Problem: at which pressure does the volume per atom of In6SbAs2P3 (P-4m2) reach 27.25 Å³, within 0.10 Å³? We answer this with GFN1-xTB calculations in tblite 0.8.0. Calculations are available only at the following settings: 0, 2, 4, 6 and 8 GPa.

The first run, at 8 GPa, gives 25.45 Å³.

Physics tells us that pressure lowers the volume per atom. With the current value too low, the search moves to 6 GPa, which gives 25.98 Å³.

Drawing a straight line through the last two points gives an estimate of about 1.2 GPa. We run the nearest setting, 2 GPa, and get 27.31 Å³.

Here the result meets the target within the tolerance, and the search is complete after three runs.